### Determination of the strain along [11-20] under uniaxial stress that gives SiO2 (P6_3/mmc) a specified mean nearest-neighbour distance

The aim is to determine at which strain along [11-20] under uniaxial stress the mean nearest-neighbour distance of SiO2 (P6_3/mmc) reaches 1.621 Å, within 0.001 Å. This is addressed with calculations at the PBEsol level in GPAW. Calculations are available only at -2.4, -1.2, 0, +1.2 and +2.4 %.

The search begins at 0 %, where the result is 1.618 Å. The value obtained so far is too low. Since stretching a crystal usually moves its atoms apart, the next setting is +2.4 %, which gives 1.621 Å. This is within the tolerance of the target, and the search ends here.